The search covers 12 crystals of space group I4mm, of which one with an elastic constant C44 of 65.22 GPa, to within 4.00 GPa, is required. Each candidate is calculated individually with PBEsol in the unnamed code. For each candidate, the mean nearest-neighbour distance has been determined in earlier calculations. These values are collected below.

```
candidate,mean nearest-neighbour distance (Å)
TaWGe,2.742
Al4Bi3Sb,2.807
SrPdGe3,2.650
HfTaNbN3,2.173
HfWSi,2.687
BaSrCa2Sb2O,2.776
AlNiPt,2.474
HfTiNbN3,2.125
HfTi2N2O,2.092
TiAlIr,2.615
Nb2V2Si4As3P,2.528
VWGe,2.638
```

In earlier results for crystals of space group I4mm, the mean nearest-neighbour distance and the elastic constant C44 mostly move in opposite directions, those with a larger mean nearest-neighbour distance having a lower elastic constant C44. This serves as a guide to the choice. The first calculation, for TaWGe, gives an elastic constant C44 of 59.93 GPa. This result is too low, so a crystal with a smaller mean nearest-neighbour distance is taken next: HfWSi, with a mean nearest-neighbour distance of 2.687 Å. It gives 65.06 GPa. This crystal is therefore the one sought, and the search ends.